Among 11 crystals that contain phosphorus, we seek one whose volume per atom equals 19.6 Å³ within 0.7 Å³. The volume per atom is computed with PBE in VASP 6.6.1, for a single candidate per run. Each candidate is listed below with its mean atomic mass, which is known in advance.

```
candidate,mean atomic mass (u)
Al2In3P5 (Imm2),55
Cs2Mn3GeP4 (C222),63
Al2SbP (R-3m),52
Fe4CoB2P (I4/mcm),42
MgGeP2 (P3m1),40
B2PN (Ima2),17
KBiP2Se6 (P2_1),78
Hf3Mn2Cu9P7 (Amm2),68
Al2GaInP3N (Pm),43
B4SbAs2P (P-42m),43
GaIn7As4P4 (Pmm2),81
```

The choice is guided by earlier results for crystals that contain phosphorus. In those, crystals with a higher mean atomic mass mostly show a larger volume per atom.

We begin with Cs2Mn3GeP4. Result: 23.5 Å³.

We are above the target and go to a lower mean atomic mass: the calculation for Al2SbP, with a mean atomic mass of 52 u, yields 19.9 Å³.

Hence this crystal is the one we set out to find, and the search ends.